Here we search among 9 point defects in crystals that contain germanium for one with a substitution energy of 0.50 eV, within 0.08 eV. Each candidate is calculated in turn with PBE+D3(BJ) in CP2K 2026.2.

From earlier calculations, the change in volume per atom of each candidate is already known, and the table below lists these values.

```
candidate  crystal structure                      defect  change in volume (%)
Si3Ge2C                I-4m2   P-doped, cell of 30 atoms                 3.263
Ge5Sn3                  P3m1  Tl-doped, cell of 32 atoms                 0.166
Ge                   diamond  As-doped, cell of 32 atoms                 0.911
Ge3N4                  I-43d   O-doped, cell of 28 atoms                 2.086
SiGeSn                  P3m1  In-doped, cell of 24 atoms                 1.619
SnGeSiC                  R3m  As-doped, cell of 28 atoms                -0.605
Ge3C                    P3m1  Bi-doped, cell of 32 atoms                 1.288
SiGe                    P3m1  Sn-doped, cell of 36 atoms                 1.402
Ge3Sn                   P3m1  Sb-doped, cell of 36 atoms                 1.734
```

Among point defects in crystals that contain germanium, a larger change in volume per atom has mostly gone together with a lower substitution energy in earlier results. This helps us decide which candidate to try. Bi-doped Ge3C goes first, with a substitution energy of 1.84 eV. That is too high, so next comes a crystal with a larger change in volume per atom: O-doped Ge3N4, whose change in volume per atom is 2.086 %. It gives -0.47 eV. A straight line through the last two results puts the target at a change in volume per atom of about 1.751 %. Of the candidates left, Sb-doped Ge3Sn comes nearest (1.734 %), and it gives 0.49 eV. The value agrees with the target within the tolerance, and the search is complete after three runs.